Calculations with HSE06, run in the unnamed plane-wave code, are used here to find the share of Hf replaced by Zr that brings the density of CaHfN2 (R-3m) to 6.87 g/cm³ within 0.10 g/cm³. Not every setting is open to calculation. Runs can be carried out at 0, 33.3, 66.7 and 100 % only.

A first calculation is made at 0 %. It returns 7.88 g/cm³. With the first run at a limit of the range and its value too high, the remaining candidates all lie on one side. Trying 66.7 % next gives 5.96 g/cm³.

The last two points, joined by a straight line, suggest about 35 %. Taking the nearest setting, 33.3 %, the result is 6.92 g/cm³. Close enough: the search is complete.